For GeSnO4 (Cmmm), we vary the biaxial strain in the (001) plane until the maximum zone-centre phonon frequency without LO shift matches 733.5 cm⁻¹ to within 3.0 cm⁻¹, calculated with PBE in VASP. Runs can be carried out only at -2, -1, 0, +1 and +2 %, with no intermediate settings.

We start at 0 % and obtain 744.3 cm⁻¹. Too high, but a single point leaves the direction open, so a second run follows at +1 %. It yields 727.1 cm⁻¹. The target of 733.5 cm⁻¹ lies between the results for the neighbouring settings 0 % and +1 %, but neither is within the tolerance. The closest is +1 %, with 727.1 cm⁻¹. Linear interpolation between the two places the target at about +0.6 %.